This page follows a search among 11 crystals that contain aluminium for a minimum direct gap of 4.94 eV, within 0.20 eV. Each candidate gets its own PBE+D3 calculation in CP2K 2026.2.

The following table gives the mean nearest-neighbour distance of the candidates, taken from earlier calculations.

| candidate | structure | mean nearest-neighbour distance (Å) |
|---|---|---|
| AlB5N6 | Amm2 | 1.476 |
| Al4SbAsP2 | Pmm2 | 2.442 |
| AlNO4 | I-4 | 1.452 |
| AlGaIn2N4 | I-4 | 1.982 |
| GaAl3As4 | I-42m | 2.470 |
| Al4Sb3P | Pmm2 | 2.537 |
| AlGa2As2P | I-4m2 | 2.429 |
| AlGa3AsP3 | Cm | 2.379 |
| AlIn3SbP3 | R3m | 2.507 |
| Al2SiO5 | Cmcm | 1.787 |
| Al2O3 | C2/m | 1.794 |

The choice of candidates follows earlier results for crystals that contain aluminium, in which those with a larger mean nearest-neighbour distance mostly show a smaller minimum direct gap.

We start with AlNO4, which gives 6.31 eV. Too high, so we pick Al2SiO5, with a larger mean nearest-neighbour distance of 1.787 Å, and get 5.63 eV. The result is too high. Next comes AlGaIn2N4, whose mean nearest-neighbour distance is larger at 1.982 Å, and it yields 0.93 eV. A straight line through the last two results puts the target at a mean nearest-neighbour distance of about 1.816 Å. Of the crystals left, Al2O3 comes nearest, with 1.794 Å. It gives 4.85 eV. This crystal meets the target of 4.94 eV, so the search ends after four runs.